Goal: the strain along [100] under uniaxial stress where TiGeO4 (Pmmm)'s uniaxial stress comes to 7.8 GPa, within 0.8 GPa. Calculations are done with PET-MAD-S 1.6 in UPET. The choice of setting is limited to -2, -1, +1 and +2 %.

At -1 %, the first run gives -4.2 GPa. At this point the value is too low. The next setting follows from a known fact: more stretching needs more tensile stress. So we take +2 %. This gives 7.5 GPa. The result is close enough to 7.8 GPa. The search ends after two runs.